Which of 11 crystals of four elements has a maximum zone-centre phonon frequency without LO shift of 304 cm⁻¹, within 20 cm⁻¹? I calculated the maximum zone-centre phonon frequency without LO shift with optPBE-vdW in VASP 6.6.1, one candidate at a time. I started from earlier calculations, which provide the volume per atom of every candidate, as listed below.

| candidate | structure | volume per atom (Å³) |
|---|---|---|
| Zn2GaPN4 | I-4 | 11.0 |
| Cu2HgGeS4 | I-42m | 20.9 |
| Ca2ScBiO6 | R-3 | 13.7 |
| Zn3Be2Se4S | I-4m2 | 20.6 |
| ZnAlPSe | R3m | 22.3 |
| ZnAlSeN | R3m | 16.2 |
| Zn2AlAgTe4 | I-42m | 30.9 |
| ZnAlSbSe | R3m | 27.4 |
| Zn2AlAuTe4 | I-42m | 30.6 |
| Be2Hg3Se4S | I-4m2 | 24.3 |
| SiBPN4 | R3 | 12.0 |

In earlier results for crystals of four elements, a larger volume per atom is mostly paired with a lower maximum zone-centre phonon frequency without LO shift. I used that pattern to decide which candidate to try.

I began with Zn2GaPN4 and got 833 cm⁻¹.

Since the value is too high, I chose ZnAlPSe, with a volume per atom of 22.3 Å³, which is larger. The result is 418 cm⁻¹.

By a straight line through the last two points, the target should lie at a volume per atom near 25.4 Å³. I chose Be2Hg3Se4S (24.3 Å³) and got 486 cm⁻¹.

With Be2Hg3Se4S, the value went the wrong way despite the rule of thumb. Clearly the volume per atom is not the whole story, and the search continues. Since the value is too high, I chose ZnAlSbSe, with a volume per atom of 27.4 Å³, which is larger. The result is 332 cm⁻¹.

The value is too high, so the next candidate has a larger volume per atom: Zn2AlAuTe4, at 30.6 Å³, giving 295 cm⁻¹.

That value is what I was looking for, so the search ends with this crystal.